The aim of this search is to identify, among 10 films that contain gallium, one whose ionisation energy equals 5.775 eV to within 0.030 eV. Each candidate was calculated individually with VASP 6.6.1 at the PBE level. All calculations used structures that had been relaxed beforehand with PBEsol.

The band gap of each candidate, as known from earlier calculations, is listed in the table below.

```json
[
  {"candidate": "GaAlAs2(11-20)", "crystal structure": "P3m1", "film": "10.0 Å", "band gap (eV)": 1.30},
  {"candidate": "Al2GaInO6(10-10)", "crystal structure": "P-3m1", "film": "5.5 Å", "band gap (eV)": 1.75},
  {"candidate": "GaCuSeS(010)", "crystal structure": "Cc", "film": "15.4 Å", "band gap (eV)": 0.95},
  {"candidate": "GaP(110)", "crystal structure": "zinc blende", "film": "9.6 Å", "band gap (eV)": 0.94},
  {"candidate": "GaInSb2(11-20)", "crystal structure": "P3m1", "film": "6.7 Å", "band gap (eV)": 0.49},
  {"candidate": "GaInN2(11-20)", "crystal structure": "P3m1", "film": "10.1 Å", "band gap (eV)": 0.77},
  {"candidate": "AlGa2As3(010)", "crystal structure": "Imm2", "film": "18.1 Å", "band gap (eV)": 0.87},
  {"candidate": "Al2Ga2InSb5(11-20)", "crystal structure": "R3m", "film": "4.4 Å", "band gap (eV)": 1.18},
  {"candidate": "GaN(110)", "crystal structure": "zinc blende", "film": "9.6 Å", "band gap (eV)": 1.60},
  {"candidate": "Ga2Se3(010)", "crystal structure": "Cc", "film": "17.5 Å", "band gap (eV)": 1.30}
]
```

Previous results for films that contain gallium show a general tendency for the ionisation energy to be higher when the band gap is larger, and candidates were chosen with this in mind.

For GaInSb2(11-20), taken first, the result is 4.868 eV. Since the result is too low, a candidate with a larger band gap was selected, namely GaAlAs2(11-20) (1.30 eV), which gives 5.260 eV. This is too low, so a crystal with a larger band gap was chosen next: Al2GaInO6(10-10), with a band gap of 1.75 eV. It gives 6.269 eV. From the last two results, a linear estimate gives a band gap of approximately 1.53 eV. Among the candidates not yet calculated, GaN(110) (1.60 eV) is nearest, and its value is 5.772 eV. This crystal is therefore the one sought, and the search ends here.